## Matching a wanted formation energy within crystals of space group C2/c

Which of 10 crystals of space group C2/c has a formation energy of −2.787 eV/atom, within 0.080 eV/atom? Candidates are calculated one at a time, using PBE in Quantum ESPRESSO 7.5.

The mean nearest-neighbour distance of every candidate is known from earlier calculations. It is listed below.

```json
[
  {"candidate": "SiO2", "mean nearest-neighbour distance (Å)": 1.6214},
  {"candidate": "Li2PbO3", "mean nearest-neighbour distance (Å)": 2.1672},
  {"candidate": "K2SiO3", "mean nearest-neighbour distance (Å)": 1.9898},
  {"candidate": "NaLiAg2O2", "mean nearest-neighbour distance (Å)": 2.1117},
  {"candidate": "K2GeO3", "mean nearest-neighbour distance (Å)": 2.0671},
  {"candidate": "MgSiO3", "mean nearest-neighbour distance (Å)": 1.7108},
  {"candidate": "Zn3As2O8", "mean nearest-neighbour distance (Å)": 1.7741},
  {"candidate": "K2CO3", "mean nearest-neighbour distance (Å)": 1.7904},
  {"candidate": "SiSn", "mean nearest-neighbour distance (Å)": 2.5062},
  {"candidate": "Na4B2O5", "mean nearest-neighbour distance (Å)": 1.7385}
]
```

The choice is guided by earlier results for crystals of space group C2/c. There, a larger mean nearest-neighbour distance usually means a higher formation energy.

The first candidate is Na4B2O5. Its formation energy comes out at −2.083 eV/atom. The result exceeds the target. So the search moves to a smaller mean nearest-neighbour distance, picking SiO2 (1.6214 Å). The result is −2.798 eV/atom. This is the crystal that was looked for. The search took two runs.